## Share of N replaced by P as a route to a target mean nearest-neighbour distance in ZnCN2 (I-42d)

At what share of N replaced by P does the mean nearest-neighbour distance of ZnCN2 (I-42d) reach 1.5388 Å within 0.0200 Å? Runs with PBEsol in VASP settle this. Calculations are available only at 0, 12.5, 50 and 100 %, so the answer must be chosen from these settings.

Starting at 100 % gives 1.8148 Å.

The opening run, at the outermost setting, returned a value that is too high. The remaining candidates all lie on one side of it, so 12.5 % follows, with a result of 1.4437 Å.

From a linear estimate based on the last two runs, the target should lie near 35 %. The run at 50 %, the nearest available setting, gives 1.5308 Å.

The target of 1.5388 Å is thereby reached within the tolerance, after three runs in total.